Which of these 8 crystals of space group Cmce has a mean nearest-neighbour distance of 2.33 Å, within 0.03 Å? Each candidate is calculated in turn, with r2SCAN+D3(BJ) in VASP.

Known beforehand: the mean atomic mass of every candidate.

```json
[
  {"candidate": "BaS2", "mean atomic mass (u)": 67.15},
  {"candidate": "Cl", "mean atomic mass (u)": 35.45},
  {"candidate": "I", "mean atomic mass (u)": 126.90},
  {"candidate": "SnO", "mean atomic mass (u)": 67.35},
  {"candidate": "Te2C", "mean atomic mass (u)": 89.07},
  {"candidate": "Se2C", "mean atomic mass (u)": 56.65},
  {"candidate": "As", "mean atomic mass (u)": 74.92},
  {"candidate": "CO2", "mean atomic mass (u)": 14.67}
]
```

Earlier data on crystals of space group Cmce help here. Those with a higher mean atomic mass tend to have a larger mean nearest-neighbour distance. So the mean atomic mass points to the next candidate.

The first candidate is Se2C. Its mean nearest-neighbour distance comes out at 1.70 Å. Since the result is too low, the next candidate has a higher mean atomic mass. This is Te2C, with 89.07 u. Its result: 1.91 Å. Too low. Next comes a crystal with a higher mean atomic mass, I (126.90 u). Result: 2.77 Å. After three runs, no crystal was found. The wanted crystal should have a mean atomic mass from 89.07 u to 126.90 u. This follows from the results and from the rule that guided the search. None of the remaining candidates falls in that window. The nearest value came from Te2C: 1.91 Å.